# Searching crystals that contain molybdenum for a crystal of given minimum direct gap

The task is to find which of 11 crystals that contain molybdenum reaches a minimum direct gap of 2.3 eV ±0.1 eV. Candidates are run one by one with G0W0@PBE in VASP 6.6.1. Relaxation was done separately, with PBE+D3(BJ).

Candidates and their known mean atomic mass:

\begin{tabular}{lrr}
\hline
candidate & structure & mean atomic mass (u) \\
\hline
WMoS4 & Pm & 68.01 \\
Mo4Te3S5 & Pm & 77.24 \\
Mo2SeS3 & P3m1 & 61.18 \\
ZrMo2O8 & P-3m1 & 37.37 \\
MoAsF & R3m & 63.29 \\
W2Mo2Se3S5 & Pm & 79.73 \\
Mo4TeSe7 & Pm & 88.68 \\
WMo3S8 & Cm & 60.68 \\
MoS2 & P6\_3/mmc & 53.36 \\
Mo4Se3S5 & Pm & 65.08 \\
Mo2Se3S & P-6m2 & 76.81 \\
\hline
\end{tabular}

For crystals that contain molybdenum, previous calculations show mean atomic mass and minimum direct gap mostly moving in opposite directions: a higher mean atomic mass, a smaller minimum direct gap. The choice follows from that.

1. Starting with W2Mo2Se3S5: 1.6 eV.
2. Fell short. Next, WMoS4, whose mean atomic mass is lower at 68.01 u, gives 2.0 eV.
3. A straight line through the last two results puts the target at a mean atomic mass of about 59.22 u. Closest among those left is WMo3S8 (60.68 u), which gives 1.9 eV.
4. That went against the rule of thumb: WMo3S8 is further from the target, so more than the mean atomic mass matters. As the value fell short of the target, MoS2, whose mean atomic mass is lower at 53.36 u, was calculated next and gave 2.2 eV.

That is the one, so no further candidates need to be checked.